Selecting among crystals that contain oxygen by refractive index

Which of 11 crystals that contain oxygen reaches a refractive index of 1.930, to within 0.030? Candidates are calculated in turn with r2SCAN in the unnamed code.

Values of the minimum direct gap, known from earlier calculations, are given for each candidate in the table below.

| candidate | structure | minimum direct gap (eV) |
|---|---|---|
| LiAsO3 | R-3 | 4.82 |
| MgHfO3 | R-3 | 5.64 |
| CdTiO3 | R3c | 3.08 |
| Ba3CaNb2O9 | P-3m1 | 3.44 |
| MgSiO3 | Cmcm | 6.02 |
| Na2SO4 | Fddd | 5.96 |
| WTeO6 | R-3 | 2.89 |
| ZrTiO4 | I4_1md | 2.91 |
| TiGeO4 | P6_3mc | 4.86 |
| Ca2SiGeO6 | Fm-3m | 3.00 |
| LiLaO2 | P6_3/mmc | 3.79 |

Within crystals that contain oxygen, those with a larger minimum direct gap have mostly shown a lower refractive index in earlier results, and the selection follows this rule.

1. The first candidate is MgSiO3, with a refractive index of 1.784.
2. With the result below the target, the search moves to a smaller minimum direct gap and takes MgHfO3 (5.64 eV), which gives 1.926.

This crystal is the one sought, which ends the search after two runs.